The task is to determine the strain along [111] under uniaxial stress that brings the transverse strain of Mg2Si (antifluorite) to 0.22 % ± 0.04 %, by calculations with r2SCAN in VASP. Runs can be performed at -2.4, -1.2, +1.2 and +2.4 % and at no other settings.

Run one is made at -2.4 % and gives 0.42 %.

So far the result is too high. It is known that a crystal that is stretched in one direction usually shrinks across it. The search therefore moves to +1.2 %, which gives -0.19 %.

The last two runs, joined by a straight line, meet the target near -1.2 %. Of the available settings, -1.2 % is closest. It gives 0.20 %.

The target was 0.22 %. This result is within the tolerance, so no further run is needed.